### Finding a crystal with a chosen transverse speed of sound among crystals that contain beryllium

This search looks among 8 crystals that contain beryllium for one whose transverse speed of sound is 4.0 km/s within 0.1 km/s, calculating candidates one by one with r2SCAN in VASP.

The table below gives the mean nearest-neighbour distance of each candidate, taken from earlier calculations.

```
candidate    structure  mean nearest-neighbour distance (Å)
BeAg2GeS4        I-42m                               2.2567
BeTe          wurtzite                               2.4494
Be2SiGeAs3P         P1                               2.2391
Be2TeSe          I-42d                               2.3046
Mn3BeSe4         P-43m                               2.3833
BeO           P4_2/mnm                               1.6143
Be2SiGeP4          I-4                               2.2007
BeWO4            F-43m                               1.6420
```

Since earlier results for crystals that contain beryllium show a larger mean nearest-neighbour distance mostly accompanying a lower transverse speed of sound, the search among them relied on this tendency. Starting with Be2SiGeP4, the calculated transverse speed of sound is 5.0 km/s. This is too high, so a crystal with a larger mean nearest-neighbour distance comes next: Mn3BeSe4, whose mean nearest-neighbour distance is 2.3833 Å. It gives 2.3 km/s. A linear estimate from the last two results places the target near a mean nearest-neighbour distance of 2.2683 Å, so we take BeAg2GeS4, the closest remaining candidate at 2.2567 Å, which yields 2.4 km/s. Since the result lies below the target, we turn to a crystal with a smaller mean nearest-neighbour distance, namely Be2SiGeAs3P (2.2391 Å), which yields 3.9 km/s. This is the crystal that was sought, and the search ends here.